# Locating a crystal with a set ionisation energy among sheets that contain bismuth

Task: find which of 8 sheets that contain bismuth has an ionisation energy of 5.2 eV, within 0.1 eV. The ionisation energy is calculated for one candidate at a time with PBE+D3 in VASP 6.6.1. All structures were first relaxed with PBE+D3(BJ) and then used as input. Earlier calculations give the following values of band gap for the candidates.

| candidate | form | band gap (eV) |
|---|---|---|
| BiSbTe3 | 3 layers | 0.338 |
| Bi2Te2Se | turned 180°, Te over Te | 0.704 |
| Bi3SbTe6 | single layer | 0.936 |
| Bi2Te3 | 3 layers | 0.461 |
| BiSb3Te4Se2 | single layer | 0.700 |
| Bi4BrCl3O4 | 2 layers | 2.531 |
| BiSbTe2Se | 3 layers | 0.309 |
| Bi4Te3S3 | single layer | 0.490 |

Earlier results for sheets that contain bismuth show that those with a larger band gap mostly have a higher ionisation energy. This guides the choice of candidates.

Starting with Bi4BrCl3O4, the calculated ionisation energy is 7.3 eV. The value exceeds the target. Next is BiSb3Te4Se2, which has a smaller band gap (0.700 eV). Result: 5.0 eV. By a linear estimate the target corresponds to a band gap of about 0.859 eV. The nearest remaining candidate, Bi3SbTe6 (0.936 eV), gives 5.2 eV. That matches the target of 5.2 eV, so this crystal is the one sought. The search is complete after three runs.